This search covers 12 films that contain silicon. The target work function is 4.995 eV, with a tolerance of 0.050 eV. One candidate at a time is calculated with PBEsol, using the unnamed code. The table below gives the mean nearest-neighbour distance for each candidate. These values come from earlier calculations.

| candidate | crystal structure | film | mean nearest-neighbour distance (Å) |
|---|---|---|---|
| Ni8PtSi2Ge(010) | – | 10 Å, Pt at the surface | 2.308 |
| W2SiGe(11-20) | P-6m2 | 6.3 Å | 2.503 |
| Ta10Si3Pb2(101) | – | 10 Å, Pb at the surface | 2.600 |
| WSiC2(11-20) | P6_3mc | 7.7 Å | 1.889 |
| ScCuSi(10-10) | P-62m | 11.0 Å | 2.531 |
| HfTiSiGe(010) | Pm | 12.9 Å | 2.537 |
| CoNiSi4(110) | C2/m | 10.8 Å | 2.275 |
| SiC(11-20) | R3m | 4.6 Å | 1.714 |
| TiSiGe(010) | – | 9 Å, Ge at the surface | 2.539 |
| Ru2Si(100) | Pnma | 5.2 Å | 2.426 |
| Co3Ni5Ir2Si20(11-20) | – | 9 Å, Ir at the surface | 2.304 |
| YNiCuSi2(100) | – | 8 Å, Ni at the surface | 2.407 |

Among films that contain silicon, a larger mean nearest-neighbour distance mostly goes with a smaller work function. Earlier results show this. We use it to choose the next candidate.

1. First, CoNiSi4(110) is calculated. Its work function is 5.066 eV.
2. The value is too high. We therefore choose a crystal with a larger mean nearest-neighbour distance. That crystal is Ni8PtSi2Ge(010), with 2.308 Å. It gives 4.996 eV.

This value is close enough to 4.995 eV. The search is complete after two runs.